## Finding the biaxial strain in the (100) plane that gives AlB2N3 (I-4m2) its desired basal-plane lattice thermal conductivity at 300 K

Calculations with PBEsol, performed in Quantum ESPRESSO, are used to locate the biaxial strain in the (100) plane at which AlB2N3 (I-4m2) has a basal-plane lattice thermal conductivity at 300 K of 188 W/(m K), within 3 W/(m K). Within this study, a crystal can be computed at -1, -0.5, 0, +0.5 and +1 % only.

At 0 %, the starting point, the calculation returns 220 W/(m K). The value exceeds the target. Since one point alone gives no direction, a further run follows at -1 %, yielding 241 W/(m K). A straight line through the previous two results meets the target at approximately +1.52 %. Running at the nearest available setting, +1 %, gives 189 W/(m K). The result falls within the tolerance, which concludes the search.